## The longitudinal speed of sound of crystals that contain tantalum: finding a match to a target

With PBE in the unnamed plane-wave code, the longitudinal speed of sound of 11 crystals that contain tantalum is calculated in turn to find one within 0.1 km/s of 5.3 km/s.

Each candidate comes with a known mean atomic mass, listed below.

\begin{tabular}{lrr}
\hline
candidate & structure & mean atomic mass (u) \\
\hline
TiTaN2 & P-3m1 & 64.2 \\
TaN & wurtzite & 97.5 \\
K2TaSbO6 & P4/mmm & 47.7 \\
Ta5W2C7 & R-3m & 96.9 \\
TaMo & Cmmm & 138.4 \\
TaNbP2 & Pc & 84.0 \\
Li2TaPO6 & R-3 & 32.2 \\
Ta2AsP & Pc & 116.9 \\
TaAs & I4\_1md & 127.9 \\
SrCaTa2O6 & P4/mmm & 58.6 \\
TaAgS3 & R3c & 77.0 \\
\hline
\end{tabular}

For crystals that contain tantalum, earlier results link a higher mean atomic mass to lower values of longitudinal speed of sound in most cases, which guides the choice of candidate.

The first result, for TaAs, is 5.1 km/s. Too low. Moving to a lower mean atomic mass, the next candidate is Ta2AsP (116.9 u), which yields 5.4 km/s. This crystal is the one looked for, found after two runs.